# CrMoN2 (P-3m1): determination of the share of Cr replaced by Ti that yields a specified volume per atom

At which share of Cr replaced by Ti does CrMoN2 (P-3m1) attain a volume per atom of 9.662 Å³, within 0.030 Å³? The question was addressed by a series of MACE-MPA-0 calculations in MACE. The runs are restricted to the settings 0, 33.3, 66.7 and 100 %.

The first run, at 100 %, gave 9.914 Å³.

A value that was too high was obtained with the first run, which used an extreme setting. Settings on one side only are left to be tried. 66.7 % was run next and yielded 9.682 Å³. This is within the tolerance of the target, and the search was ended after two runs.